Aim of this series: pick out, from 10 films that contain calcium, a crystal with a minimum direct gap of 1.6 eV within 0.1 eV, calculating one candidate at a time with PBEsol in VASP.

The mean nearest-neighbour distance of each candidate was already known from earlier calculations:

```
candidate,crystal structure,film,mean nearest-neighbour distance (Å)
Ca2Si2As3Br3(010),Cm,8.2 Å,2.4748
CaMg2Bi2(0001),P-3m1,22.8 Å,2.9584
SrCa4S5(11-20),R-3m,8.1 Å,2.7245
SrCaTi2O6(100),I-42m,5.4 Å,1.9463
CaGeN2(110),I-42d,3.8 Å,1.9102
SrCaSi(001),Pnma,13.5 Å,3.0315
Ca2Mg10Zn3O15(100),–,"13 Å, Ca at the surface",2.0513
SrCaO2(11-20),P-6m2,8.5 Å,2.3096
CaSb2O6(11-20),P-31m,7.9 Å,1.9945
Ca2ZrSnS6(010),P2_1/c,10.5 Å,2.5145
```

The next candidate was chosen using earlier results for films that contain calcium, in which a larger mean nearest-neighbour distance mostly came with a smaller minimum direct gap. The first crystal calculated was Ca2Si2As3Br3(010), with a result of 1.1 eV. Result too low. Moved to a smaller mean nearest-neighbour distance with SrCaO2(11-20) (2.3096 Å): 1.1 eV. The last result was below the target. Next was Ca2Mg10Zn3O15(100), chosen for its smaller mean nearest-neighbour distance of 2.0513 Å, and it gave 0.6 eV. Contrary to the guide, Ca2Mg10Zn3O15(100) gave a result further from the target, which showed that the mean nearest-neighbour distance was not all that counted. Search continued. Since the value was too low, the next candidate needed a smaller mean nearest-neighbour distance. CaGeN2(110), at 1.9102 Å, was run and gave 1.6 eV. That matched the target of 1.6 eV within the tolerance, and the search among crystals stopped here.